The question is which of 10 crystals that contain hafnium has a formation energy of −3.1197 eV/atom, to within 0.1000 eV/atom. To answer it, we calculate the formation energy candidate by candidate, using PBEsol in VASP 6.6.1. Before we start, it helps to look at the mean nearest-neighbour distance of each candidate. These values come from earlier calculations:

| candidate | structure | mean nearest-neighbour distance (Å) |
|---|---|---|
| Hf2TaNbN4 | P-6m2 | 2.206 |
| Hf3SnO8 | I2_12_12_1 | 2.043 |
| ZrHfSn2O6 | P4/mmm | 2.220 |
| Hf2TaNbC4 | Imma | 2.248 |
| Hf2Nb2VC5 | R3m | 2.209 |
| Ba2SrHf3O9 | Cmmm | 2.232 |
| Hf2AlCu | P4/mmm | 2.818 |
| CaHfSnPbO6 | F-43m | 2.200 |
| HfTiMo2 | P2/m | 2.684 |
| Sr2HfTiN4 | C2/m | 2.266 |

Earlier results tell us something useful about crystals that contain hafnium: when the mean nearest-neighbour distance is larger, the formation energy is mostly higher as well. This guides which candidate we pick. Our first candidate, Hf2Nb2VC5, gives −0.7409 eV/atom. Since the result is too high, the next candidate should have a smaller mean nearest-neighbour distance. We take Hf3SnO8 (2.043 Å) and get −3.1536 eV/atom. This crystal matches the target of −3.1197 eV/atom, so we are done after two runs.